**Determination of the pressure giving a set lattice parameter a for CoNiSi2 (Pmc2_1)**

The pressure is sought at which the lattice parameter a of CoNiSi2 (Pmc2_1) comes to 3.0797 Å, within 0.0070 Å. The lattice parameter a is calculated with MACE-MPA-0 in MACE. Given: calculations can be carried out at 0, 3, 6, 9 and 12 GPa and at no intermediate or further setting.

Run 1 (0 GPa): 3.1902 Å. Result so far: too high. Known relation: pressure usually shortens the lattice parameters. Next setting accordingly: 6 GPa. Value: 3.1196 Å. By a straight line through the last two points, the target lies at about 9.4 GPa. Next run at 9 GPa, the nearest possible setting, gives 3.0838 Å. The target is 3.0797 Å, and this result is within the tolerance. Total: three runs.